Which of the point defects in crystals that contain boron has the wanted change in volume per atom

A change in volume per atom of 12.487 %, to within 0.200 %, is wanted from among 11 point defects in crystals that contain boron. The change in volume per atom is worked out in VASP 6.6.1 with r2SCAN+rVV10, one crystal at a time. Each candidate has a known distance to the site's neighbours from earlier calculations. They are as follows.

| candidate | crystal structure | defect | mean distance to neighbours (Å) |
|---|---|---|---|
| BSbN2 | P3m1 | S-doped, cell of 32 atoms | 1.98 |
| CoB | Pnma | 25% Fe | 2.13 |
| WB | I4_1/amd | 25% P | 2.44 |
| BN | P-6m2 | 12.5% C | 1.50 |
| BP | R3m | Si-doped, cell of 50 atoms | 1.92 |
| WB2 | P6_3/mmc | 12.5% O | 1.95 |
| BAs | P6_3/mmc | Si-doped, cell of 48 atoms | 1.93 |
| MoB2 | P6_3/mmc | 12.5% C | 1.70 |
| GaB3P2N2 | Cm | S-doped, cell of 32 atoms | 1.91 |
| LaRu3B2 | P6/mmm | Cl-doped, cell of 36 atoms | 2.33 |
| GaBSb2 | R3m | 25% Sn | 2.74 |

In earlier results for point defects in crystals that contain boron, the change in volume per atom was mostly larger where the distance to the site's neighbours was larger. This rule, limited to point defects in crystals that contain boron, informs the selection.

For BN with 12.5% C, the first candidate, the change in volume per atom is 1.855 %. The result falls short. Choosing a larger distance to the site's neighbours leads to WB with 25% P (2.44 Å), which gives 12.555 %. This crystal is the one sought. The search is complete after two runs.